### Screening of crystals of space group R-3m for a specified maximum zone-centre phonon frequency without LO shift

The aim was to find, among 13 crystals of space group R-3m, a crystal whose maximum zone-centre phonon frequency without LO shift equals 500.0 cm⁻¹ to within 20.0 cm⁻¹. Each candidate was calculated in turn using r2SCAN in VASP 6.6.1.

The table below gives the mean nearest-neighbour distance of every candidate as known from previous calculations.

```
candidate	mean nearest-neighbour distance (Å)
BaSiF6	1.83
InAuO2	2.09
TlSbS2	2.88
SnCN2	1.57
ZrPbN2	2.37
CsBiTe2	3.35
ZrHfC2	2.33
InCuO2	1.92
KBiF4	2.38
Cs2O	2.86
Sb	2.93
InAgO2	2.11
MgPdO2	2.14
```

For crystals of space group R-3m, previous calculations indicate that those with a larger mean nearest-neighbour distance mostly have a lower maximum zone-centre phonon frequency without LO shift, and the next candidate was chosen on this basis. We began with TlSbS2, for which the maximum zone-centre phonon frequency without LO shift was calculated to be 244.0 cm⁻¹. To raise the value, a candidate with a smaller mean nearest-neighbour distance was selected. KBiF4, with 2.38 Å, gave 428.6 cm⁻¹. Fitting a straight line to the last two results suggests a mean nearest-neighbour distance of roughly 2.19 Å. MgPdO2, at 2.14 Å, is the closest of the candidates left and gave 494.7 cm⁻¹. This crystal thus satisfies the target of 500.0 cm⁻¹ and concludes the search.